Finding the pressure that gives Mn3CdTe4 (P-3m1) a chosen lattice parameter a

The aim here is to find the pressure at which the lattice parameter a of Mn3CdTe4 (P-3m1) reaches 4.08 Å, to within 0.01 Å. This was done with calculations using PBE in SIESTA. Only a fixed set of settings was available for the calculations, namely 0, 1.5, 3, 4.5 and 6 GPa, so the answer has to be one of these.

A first run was made at 0 GPa, and the result is 4.20 Å. It is known that pressure usually shortens the lattice parameters. As the result up to this point was too high, this pointed towards 1.5 GPa, which gave 4.15 Å. A linear estimate from the last two runs puts the target at roughly 3.6 GPa, so the next run was at 3 GPa, the closest setting available. It gives 4.12 Å. A straight line through the last two runs reaches the target at about 5.0 GPa. The nearest available setting is 4.5 GPa, which gives 4.08 Å. The result at 4.5 GPa, 4.08 Å, meets the target of 4.08 Å, and the search was complete after four runs.